One of 17 crystals that contain tungsten is to be found whose mean nearest-neighbour distance is 1.967 Å, to within 0.030 Å. PET-OMAD-S calculations in UPET treat one candidate at a time. Each candidate's mean atomic mass, known in advance, is given below.

| candidate | structure | mean atomic mass (u) |
|---|---|---|
| WMoSi4 | Cmme | 65.36 |
| TaW2MoN4 | P3m1 | 87.58 |
| Ta3WSi4C8 | I-4m2 | 58.44 |
| Cr3W | Fm-3m | 84.96 |
| WN | P6_3/mmc | 98.92 |
| WMo2N3 | P-3m1 | 69.63 |
| Ti2WSi6 | C222 | 49.79 |
| TiTaAlW | F-43m | 109.91 |
| WMo3 | Pmma | 117.92 |
| SrCaW2O8 | I-4 | 51.95 |
| TiWSi4 | F222 | 57.34 |
| HfW2N3 | P-3m1 | 98.03 |
| Ta3NbWMo3 | Cmm2 | 138.43 |
| HfWO4 | P2_1 | 71.05 |
| WTeO6 | R-3 | 50.93 |
| Ta3WMo2 | Amm2 | 153.10 |
| Pd2W | I4/mmm | 132.23 |

Since earlier results for crystals that contain tungsten mostly pair a higher mean atomic mass with a larger mean nearest-neighbour distance, the search is guided by the mean atomic mass. Starting with Pd2W, the calculation gives 2.696 Å. The value exceeds the target, so the choice moves to a lower mean atomic mass. Ta3WSi4C8 (58.44 u) gives 1.948 Å. This is the crystal sought, and the search stops here after two runs.